This section determines, by PBE calculations in CP2K 2026.2, the strain along [111] under uniaxial stress for which the mean nearest-neighbour distance of Ge (diamond) is 2.493 Å, within 0.001 Å. The setting can take only the values -1.6, -0.8, 0, +0.8 and +1.6 %, and no others are available for calculation.

The search begins at 0 %, where the result is 2.505 Å. At this stage the result was too high. It is known that stretching a crystal usually moves its atoms apart. Accordingly, the search moved to -0.8 %, where the calculated value was 2.493 Å. As this is within the tolerance of the target value, no further runs were made. The search required two runs.